Screening crystals that contain platinum for a given density

I search 9 crystals that contain platinum for a density of 6.2 g/cm³ ± 0.2 g/cm³, calculating one candidate after another with PBE in VASP.

The mean atomic mass is already known for each candidate, as listed below.

| candidate | structure | mean atomic mass (u) |
|---|---|---|
| PtP2 | Pa-3 | 85.7 |
| NiPtRu2Si8 | R3m | 56.7 |
| MnAlPtSn | F-43m | 98.9 |
| Pd3PtGe4 | Pm | 100.6 |
| Mn2Co3Pt3 | P-4m2 | 109.0 |
| Pd4Pt2Si3 | Amm2 | 100.0 |
| Co2PdPtSi4 | Pm | 66.5 |
| Au3Pt3W2 | P4mm | 193.0 |
| InPtRuSb | Cm | 133.2 |

For crystals that contain platinum, earlier results show mean atomic mass and density mostly rising together: a higher mean atomic mass usually means a higher density. I pick candidates accordingly.

First, Au3Pt3W2: 19.3 g/cm³. Too high. I pick NiPtRu2Si8, with a lower mean atomic mass of 56.7 u, and get 6.3 g/cm³. That puts it within the tolerance of the target, so this is the crystal sought, found after two runs.